**Finding the biaxial strain in the (001) plane that gives MnFeNi6 (P4/mmm) a chosen volume per atom**

The task is to find the biaxial strain in the (001) plane at which the volume per atom of MnFeNi6 (P4/mmm) reaches 11.10 Å³, within 0.01 Å³. We answer this with SevenNet-0 calculations in SevenNet 0.13.0. The available settings are -0.75, 0, +0.75 and +1.5 %. Calculations at any other setting cannot be requested.

At 0 %, the first calculation gives 11.16 Å³.

The current value is too high. Since stretching a crystal usually gives it more volume, the next setting has to lie on the side that corrects this, which is −0.75 %. It gives 11.10 Å³.

Since this is close enough to 11.10 Å³, within the tolerance, no further runs are needed. The search took two runs in total.